For Ge3N4 (P6_3/m), we want the biaxial strain in the (0001) plane at which its volume per atom equals 13.16 Å³ within 0.03 Å³. Runs with PBE in the unnamed plane-wave code settle this. Only the settings -1, 0, +1 and +2 % were available for the calculations.

At 0 %, the first calculation gives 12.73 Å³. The value so far is too low. Since stretching a crystal usually gives it more volume, the next setting should lie on the side that corrects this, so we try +1 %, which gives 12.93 Å³. The straight line through the last two points meets the target at roughly +2.2 %. At +2 %, the closest available setting, the result is 13.14 Å³. With this result inside the tolerance, we can stop the search.